I wanted to find the thickness of a film with (11-20) faces at which Nb2CN (R-3m) had a work function of 3.74 eV, to within 0.01 eV, and ran PBE calculations in CP2K to find it. Before these runs, the structures had already been relaxed with PBEsol. The calculations could only be run at 4.7, 6.3, 7.8 and 9.4 Å.

At 9.4 Å, the first result was 3.71 eV. The result from the first run, made at an end setting, was too low. Because no setting existed past that end, the search could only continue in one direction, and 6.3 Å gave 3.82 eV. The target was bracketed by the runs at 6.3 Å and 9.4 Å. A run at 7.8 Å, between those, gave 3.73 eV. With that run inside the tolerance, the search was complete after three runs.